We determine the pressure at which ZnSe (zinc blende) attains a density of 5.663 g/cm³ to within 0.010 g/cm³, using PBEsol in Quantum ESPRESSO. Only the settings 0, 1, 2 and 4 GPa are admissible for the calculations.

The search begins at 0 GPa, with a result of 5.374 g/cm³.

1 GPa is chosen next because the value is too low and pressure raises the density. This run gives 5.453 g/cm³.

A linear estimate from the last two points places the target near 3.7 GPa. We run the closest setting, 4 GPa, and obtain 5.668 g/cm³.

The result is close enough to the target of 5.663 g/cm³, so no further runs are needed.